Among 13 crystals of two elements, one with a density of 9.7 g/cm³, within 0.4 g/cm³, was sought. Each candidate was calculated in turn with HISS in the unnamed plane-wave code. The mean atomic mass was available for all candidates before the search and is shown in the following table.

\begin{tabular}{lrr}
\hline
candidate & structure & mean atomic mass (u) \\
\hline
MoAs & WC type & 85.4 \\
TiS & NiAs type & 40.0 \\
Hf3B2 & P4/mbm & 111.4 \\
TiS2 & P4\_2/mnm & 37.3 \\
LiPt8 & I4/mmm & 174.2 \\
Zn2Si & antifluorite & 52.9 \\
ScN & P4\_2/mnm & 29.5 \\
CoSi2 & fluorite & 38.4 \\
TaNb6 & I4/mmm & 105.5 \\
AlRu & CsCl type & 64.0 \\
TaNb5 & F-43m & 107.6 \\
Mg2Si & antifluorite & 25.6 \\
Cu5Pt3 & R-3m & 112.9 \\
\hline
\end{tabular}

Among crystals of two elements, a higher mean atomic mass mostly went with a higher density in earlier results, and the search made use of this. The search began with CoSi2, whose density came out as 5.2 g/cm³. This was too low, so a crystal with a higher mean atomic mass came next: MoAs, with a mean atomic mass of 85.4 u. It gave 9.1 g/cm³. The straight line through the two latest results met the target at a mean atomic mass of about 92.6 u, and TaNb6, at 105.5 u, was the nearest candidate left. It gave 9.8 g/cm³. With this, the crystal matching 9.7 g/cm³ had been found, after three runs.